## Searching among crystals of space group R-3m for a wanted maximum atomic spin moment

The task is to pick, from 10 crystals of space group R-3m, the one whose maximum atomic spin moment is 2.7 μB within 0.1 μB. We work through the candidates one by one, using PW91 in FLEUR MaX-R8.1. The structures used here were relaxed beforehand with PBEsol, another method.

Before we start, it helps to look at the density of states near the Fermi level of each candidate, which is known from earlier calculations.

| candidate | DOS within 0.2 eV of the Fermi level (states/eV per atom) |
|---|---|
| Mn3CuO4 | 0.481 |
| FePd | 0.826 |
| Fe2SeO | 0.851 |
| ErTlSe2 | 3.901 |
| Mn3ZnO4 | 0.419 |
| Fe2NiPt | 0.874 |
| Fe2NiCu | 0.848 |
| Fe2NiRu | 1.167 |
| Fe2CoNi | 1.264 |
| NiPt | 1.402 |

For crystals of space group R-3m, earlier results suggest that a higher density of states near the Fermi level usually goes with a smaller maximum atomic spin moment. This helps us decide which candidate to try.

Our first calculation is for Fe2SeO, with a result of 2.9 μB. The result is above the target. Following the rule of thumb, we move to a higher density of states near the Fermi level and choose Fe2NiRu (1.167 states/eV per atom), which gives 2.2 μB. From a linear estimate through the last two points, the target lay near a density of states near the Fermi level of 0.941 states/eV per atom. The nearest candidate left was Fe2NiPt, with 0.874 states/eV per atom. Its result was 2.7 μB. This crystal matches the target closely enough, and the search is complete.